The task is to find which of 13 crystals that contain magnesium has an effective hole mass of 0.588 mₑ, to within 0.010 mₑ. We work through the candidates one by one. The calculations use r2SCAN in the unnamed code.

We already have the band gap for each candidate from earlier calculations. Here they are.

| candidate | band gap (eV) |
|---|---|
| Ba2MgS3 (P-3m1) | 2.4 |
| MgBeSi2As4 (I-4) | 1.5 |
| Mg2ZnCdTe4 (Pm) | 2.0 |
| MgZnSe2 (P3m1) | 2.2 |
| MgGa2Te2Se2 (C2) | 2.0 |
| Mg3Te2Se (Immm) | 1.1 |
| MgSnAsP (I2_12_12_1) | 1.4 |
| Mg2GeSnAs4 (I-4) | 1.1 |
| Mg2SiGeAs4 (I-4) | 1.5 |
| La2MgHfO6 (R-3) | 4.9 |
| Mg2Cd2TeS3 (R3m) | 0.8 |
| MgCd4Te4Se (R3m) | 1.0 |
| MgZn5Se2S4 (P3m1) | 2.2 |

I used a trend from earlier results for crystals that contain magnesium. In these, a larger band gap mostly comes with a larger effective hole mass. We start with Mg3Te2Se. The result is 0.512 mₑ. This is too low. So we pick a crystal with a larger band gap: MgBeSi2As4, with 1.5 eV. It gives 0.271 mₑ. For MgBeSi2As4, the result went the wrong way. The rule of thumb does not hold here. The band gap alone does not decide the result. The search goes on. Since the result is too low, we look for a larger band gap. Ba2MgS3 has 2.4 eV. Its result is 0.589 mₑ. The value is close enough to 0.588 mₑ. This crystal is the answer.